## Locating a chosen minimum direct gap within crystals of three elements

Among 15 crystals of three elements, I searched for one whose minimum direct gap equals 0.88 eV to within 0.10 eV, using PBE calculations in GPAW, one candidate at a time. From earlier calculations, I have the following values of formation energy for the candidates.

```
candidate  structure  formation energy (eV/atom)
WSBr           F-43m                      -0.630
CaZrO3          P4mm                      -3.203
ZnPbS2           R3m                      -0.529
Ti3GeO8         Cmmm                      -2.628
GePb2O6           C2                      -1.004
ZrGeO4       P-42_1m                      -2.422
CsAgF2          R-3m                      -1.719
CdSnS3           R-3                      -0.428
ZnSnO2          I4mm                      -1.294
PbTiO3          I4/m                      -2.296
BiSbS3            Cc                      -0.240
ZrSiO4         F-43m                      -2.987
Cs4Cu6Te5       P31m                      -0.438
CaMgTe4       P2_1/c                      -0.790
Ge3N2O3       Cmc2_1                      -0.721
```

Earlier results for crystals of three elements show that those with a higher formation energy mostly have a smaller minimum direct gap. I used this to guide the choice of the next candidate.

The first candidate is CaZrO3, whose minimum direct gap comes out as 3.97 eV. Since the result exceeds the target, the next candidate has a higher formation energy. I took WSBr (-0.630 eV/atom) and obtained 0.91 eV. That is within the tolerance of the target, and I stopped the search at this crystal.